Rh (fcc): tuning the density through the pressure

The target is a density of 12.71 g/cm³ for Rh (fcc), with a tolerance of 0.02 g/cm³. The setting to be varied is the pressure. All runs use MEAM in LAMMPS. Calculations are available only at the following settings: 0, 3, 6 and 9 GPa.

The first run, at 0 GPa, gives 12.46 g/cm³.

So far the result is too low. It is known that pressure raises the density. The search therefore moves to 6 GPa. The value there is 12.72 g/cm³.

That value falls within the tolerance, and the search stops here.

An interpolation between the runs places the exact value of 12.71 g/cm³ at about 5.77 GPa.